This section identifies which of 11 crystals of space group C2/m has a longitudinal speed of sound of 4.9 km/s, within 0.2 km/s. We calculated candidates one by one with PET-OMAD-S in UPET. Below, the candidates are listed with their known mean atomic mass.

| candidate | mean atomic mass (u) |
|---|---|
| Y2Sc2AlN5 | 36.5 |
| KHgS | 90.6 |
| K4Ag2AsP | 59.8 |
| WSiGe | 94.9 |
| Mg3SbAs | 53.9 |
| Y2Sc2GaN5 | 40.7 |
| TiVB2 | 30.1 |
| Y2Sc2InN5 | 45.3 |
| SrCaMg4Sb4 | 71.2 |
| WAs2 | 111.2 |
| Ta2WMo2 | 147.5 |

We guided the choice by a trend seen in earlier results for crystals of space group C2/m. Those with a higher mean atomic mass mostly show a lower longitudinal speed of sound.

The first calculation, for WSiGe, gives 6.0 km/s. The result exceeds the target. WAs2, with its higher mean atomic mass of 111.2 u, gives 4.8 km/s. This crystal meets the target of 4.9 km/s, and the search ends.